### Crystals of space group P4/mmm: selection by net spin moment per atom

Which of 10 crystals of space group P4/mmm has a net spin moment per atom of 1.7 μB, within 0.1 μB? To answer this, the net spin moment per atom is computed with PBEsol, using Quantum ESPRESSO 7.5, for one candidate at a time.

From earlier calculations, the density of states near the Fermi level is known for every candidate. The values are shown below.

```
candidate  DOS within 0.2 eV of the Fermi level (states/eV per atom)
FeCoO2                                                          0.85
Ca2MnZnO6                                                       0.78
V2MnCo                                                          0.88
BaZrFe2O6                                                       0.53
Mn2GaRh                                                         0.68
La2TiCoO6                                                       0.17
Fe3Co2Ni                                                        1.02
Mn6GaInN2                                                       0.80
La2HfCoO6                                                       0.18
La2ZrCoO6                                                       0.18
```

In earlier results for crystals of space group P4/mmm, those with a higher density of states near the Fermi level mostly had a larger net spin moment per atom. The search relies on this trend when choosing candidates.

The first calculation is made for La2TiCoO6 and yields 0.0 μB. Because the last result is too low, the search moves to a crystal with a higher density of states near the Fermi level, namely FeCoO2 (0.85 states/eV per atom). The result is 1.7 μB. This crystal meets the target of 1.7 μB within the tolerance, and the search ends after two runs.